**Tuning the lattice parameter a of SnTeSe (single layer) by share of Se replaced by S**

We look for the share of Se replaced by S that brings the lattice parameter a of SnTeSe (single layer) to 3.936 Å, to within 0.004 Å, calculating with PBE in GPAW 26.7.0. The settings available for the runs were 0, 25, 50, 75 and 100 %, and no others.

At 50 %, the first calculation gives 3.928 Å. This is too low, but a single point does not show the direction, so we make a second run at 0 %. The result is 3.971 Å. The target lies between the results at 0 % and 50 %, so we try 25 %, which lies between them. It gives 3.950 Å. Between the neighbouring settings 25 % and 50 %, the result passes from one side of 3.936 Å to the other, yet neither value is within the tolerance. We therefore keep 50 %, which gives 3.928 Å. A straight line through the two results suggests that the target would be met at about 41 %.